The question is at which thickness of a film with (110) faces the electron affinity of CdTe (zinc blende) reaches 3.824 eV, within 0.030 eV. Calculations with PBE in VASP provide the answer. Only the settings 4.7, 7, 9.3 and 11.7 Å can be examined, as the runs are restricted to these values.

The first calculation, at 9.3 Å, gives 3.947 eV. This is too high, and a single run does not show in which direction to move, so a second calculation is made at 4.7 Å. It gives 3.486 eV.

Between 4.7 Å and 9.3 Å the value passes through the target, so 7 Å is chosen next. It gives 3.836 eV. This is close enough to the target of 3.824 eV, and the search ended after three runs.

All runs mentioned in the preceding account are summarized below in their original order.

```
thickness (Å),electron affinity (eV)
9.3,3.947
4.7,3.486
7,3.836
```